Matching a target mean nearest-neighbour distance among crystals that contain lithium

Which of 11 crystals that contain lithium had a mean nearest-neighbour distance of 2.66 Å, to within 0.06 Å, was determined by calculating one candidate at a time with PET-MAD-S 1.6 in UPET. The mean atomic mass was already known for every candidate, as listed below.

| candidate | mean atomic mass (u) |
|---|---|
| Li2MgHg (Heusler) | 59.7 |
| BaNaLi4Si2 (Pmm2) | 30.5 |
| LiNbSe3 (C2/c) | 67.4 |
| LiNO3 (R-3c) | 13.8 |
| NaLiB2H8 (Amm2) | 5.0 |
| LiAlO2 (R-3m) | 16.5 |
| Li2ZnGeTe2Se2 (P1) | 70.6 |
| LiPb (WC type) | 107.1 |
| Li2MgIn (Heusler) | 38.3 |
| LiVS3 (R3c) | 30.8 |
| NaLiTaNbO6 (R3) | 40.0 |

Since earlier results for crystals that contain lithium had mostly paired a higher mean atomic mass with a larger mean nearest-neighbour distance, this relation was used to pick the next candidate.

The search started with LiAlO2, for which the result was 1.95 Å. A result that low called for a higher mean atomic mass. The next candidate, Li2MgHg, with a mean atomic mass of 59.7 u, gave 2.84 Å. A straight line through the last two results put the target at a mean atomic mass of about 51.0 u. Of the remaining candidates, NaLiTaNbO6 (40.0 u) came nearest and gave 1.96 Å. After three runs, the search was closed with no crystal found. The guiding rule and the earlier results placed the mean atomic mass of the wanted crystal between 40.0 u and 59.7 u. No candidate left to try lay in this interval. The nearest value obtained was 2.84 Å, for Li2MgHg.